# Biaxial strain in the (0001) plane that gives AlGaO3 (R3m) the wanted mean nearest-neighbour distance

The workflow varies the biaxial strain in the (0001) plane for AlGaO3 (R3m). It stops when the calculated mean nearest-neighbour distance is within 0.0020 Å of 1.9032 Å. All runs use TPSS in VASP 6.6.1. Runs are possible only at the following settings: -2, -1, 0, +1 and +2 %.

At +2 %, the first run gives 1.9249 Å.

The current value is too high. It is known that stretching a crystal usually moves its atoms apart. The search therefore moves to 0 %, which gives 1.9084 Å.

The linear estimate through the two latest points is -0.6 %. Rounded to an available setting, this is -1 %. The calculation there gives 1.8989 Å.

The search ends without a match. The settings -1 % and 0 % are adjacent, and their results bracket the target of 1.9032 Å. Neither is close enough. The nearest result is 1.8989 Å, from -1 %. Interpolating linearly between them gives about -0.5 %.